The question is which pressure gives CsPbBr3 (cubic perovskite) a mean nearest-neighbour distance of 3.02 Å, within 0.01 Å. It was answered by calculations with PBEsol in GPAW. Calculations are available only at the following settings: 0, 1.5, 3 and 4.5 GPa.

The search begins at 0 GPa, which gives 3.17 Å. The value so far is too high. Since pressure usually brings the atoms closer together, the next setting to try is 3 GPa, which gives 3.06 Å.

A straight-line estimate through the last two runs lands at about 4.1 GPa. Since 4.5 GPa is the nearest available setting, that was run next, giving 3.02 Å. This is within the tolerance of the target, so the search stops here after three runs.

The following table gathers the runs described above, listed in the sequence in which they were made.

| pressure (GPa) | mean nearest-neighbour distance (Å) |
|---|---|
| 0 | 3.17 |
| 3 | 3.06 |
| 4.5 | 3.02 |